The target is a formation energy of -3.2502 eV/atom, with a tolerance of 0.1000 eV/atom. We compute candidates from 13 crystals that contain lanthanum one after the other, using PBE in VASP 6.6.1.

For each candidate we already know the mean atomic mass, given below:

| candidate | structure | mean atomic mass (u) |
|---|---|---|
| LaYMnO4 | I4mm | 49.54 |
| LaMnCu | Imma | 85.80 |
| LaIn6Fe2Ni | Pmmn | 99.82 |
| LaCo3PtC | P6/mmm | 87.13 |
| La2Mn3Cu9P7 | Pm | 58.64 |
| CaLa2CdAg4 | P4/mmm | 107.72 |
| LaCo4Sb12 | Im-3 | 107.99 |
| LaTaO4 | Cmc2_1 | 63.98 |
| LaBeSbO | P4/nmm | 71.42 |
| Cs2LiLaBr6 | Fm-3m | 89.11 |
| LaCo5 | P6/mmm | 72.26 |
| LaYAl2O6 | R32 | 37.78 |
| LaGa2BO6 | R32 | 38.52 |

Earlier results for crystals that contain lanthanum show that those with a higher mean atomic mass mostly have a higher formation energy. This guides the choice of the next candidate. We begin with CaLa2CdAg4 and find -0.2848 eV/atom. Too high. Next comes LaYMnO4, with a lower mean atomic mass of 49.54 u. We obtain -2.7101 eV/atom. The result lies above the target. We move to a lower mean atomic mass and choose LaGa2BO6 (38.52 u), which yields -2.0179 eV/atom. With LaGa2BO6 we move away from the target despite its mean atomic mass. We keep searching. To lower the result, we pick LaYAl2O6, whose mean atomic mass is lower at 37.78 u. The calculation gives -3.2986 eV/atom. The result lies within the tolerance. We take this crystal as the answer and end the search.